I look for the biaxial strain in the (010) plane that gives Y2SiGeO7 (Cm) a minimum direct gap of 4.348 eV, within 0.004 eV. Method: PBE, run in VASP 6.6.1. I have no settings other than -1, -0.5, 0, +0.5 and +1 % to work with.

At −0.5 % the result is 4.422 eV. Too high. One run does not show which way to go, so I try 0 %. It gives 4.403 eV.

The last two points, joined by a straight line, put the target near +1.45 %. Closest available: +1 %. It gives 4.350 eV. +1 % meets the target with 4.350 eV. I needed three runs.